### Selecting from crystals of space group F-43m by their Fermi velocities

This section searches 8 crystals of space group F-43m for a crystal with a Fermi velocity of 1.6 ×10⁵ m/s, to within 0.2 ×10⁵ m/s. Each candidate in turn is calculated in SIESTA 5.4.2 with RPBE. Before these calculations, all structures were relaxed with PBEsol. As a guide, the known mean atomic mass of each candidate is collected in the table that follows.

\begin{tabular}{lr}
\hline
candidate & mean atomic mass (u) \\
\hline
MnAlFeAu & 83.7 \\
TaW2Mo & 161.1 \\
CaHfZnIr & 119.0 \\
MnAlFeCo & 49.2 \\
MnAlFePt & 83.2 \\
MnFePdSi & 61.3 \\
TaNbW2 & 160.4 \\
TaReW2 & 183.7 \\
\hline
\end{tabular}

For crystals of space group F-43m, earlier results link a higher mean atomic mass to a higher Fermi velocity in most cases. The choice of the next candidate follows this rule.

We begin with MnAlFeCo, which gives 1.0 ×10⁵ m/s. The result lies below the target. The next candidate therefore has a higher mean atomic mass, namely MnAlFePt at 83.2 u, and gives 1.6 ×10⁵ m/s. Since this falls within the tolerance, the search is complete and this crystal is the answer.